# TaVSe5 (I4mm): solving for the pressure that yields a given density of states near the Fermi level

This search looks for the pressure that brings the density of states near the Fermi level of TaVSe5 (I4mm) to 0.61 states/eV per atom within 0.01 states/eV per atom, using Quantum ESPRESSO with PBEsol. You can choose from 0, 2, 4 and 8 GPa. Other settings cannot be run.

Running at 0 GPa first, we obtain 0.66 states/eV per atom.

With the first run at the end of the range already too high, every remaining candidate lies on one side. The workflow picks 4 GPa and obtains 0.61 states/eV per atom.

This is within the tolerance of the target, so the search stops here.